## Which of the crystals that contain aluminium has the formation energy we want?

We search 15 crystals that contain aluminium for one with a formation energy of −1.17 eV/atom, allowing 0.04 eV/atom either way. Each candidate is calculated on its own, with PBE+D3 in CP2K. From earlier calculations we already know the mean nearest-neighbour distance of each candidate. Here they are:

```
candidate	mean nearest-neighbour distance (Å)
AlBSbAs (R3m)	2.25
Al4Sb2AsP (Pm)	2.49
GaAlN2 (P3m1)	1.91
AlIn7AsP7 (Pm)	2.52
Al2Ga3Sb3N2 (Imm2)	2.18
Al2SbAs2P (Cm)	2.45
Al2GePbI2 (P3m1)	2.86
AlSb (zinc blende)	2.68
Al4Sb3P (R3m)	2.56
MgAl7 (P-6m2)	2.83
AlB5N6 (Amm2)	1.48
Al3GaAs2N2 (R3m)	2.08
AlInAsN (Pmm2)	2.13
Al2GaN3 (Cm)	1.90
AlGa2As2P (I-4m2)	2.43
```

To choose well, we use what earlier results show for crystals that contain aluminium, namely that a larger mean nearest-neighbour distance mostly comes with a higher formation energy. First we calculate AlGa2As2P and get a formation energy of −0.44 eV/atom. That is too high, so next we try a crystal with a smaller mean nearest-neighbour distance: Al2GaN3, whose mean nearest-neighbour distance is 1.90 Å. It gives −1.20 eV/atom. That is the crystal we wanted. The search ends here.